The aim is to determine at which biaxial strain in the (0001) plane the mean nearest-neighbour distance of W2Si (P-31m) reaches 2.436 Å, within 0.001 Å. This is addressed with calculations at the PBEsol level in GPAW 26.7.0. Calculations are available only at -2, -1, 0, +1 and +2 %.

The search begins at 0 %, where the result is 2.433 Å.
The value lies below the target, but with only one point the direction in which to proceed is undetermined. A run at -2 % gives 2.440 Å.
A straight line through the two most recent results suggests the target near -0.9 %. The closest available setting is at -1 %, and there the value is 2.436 Å.
The result meets the target of 2.436 Å within the tolerance, so the search stops after three runs.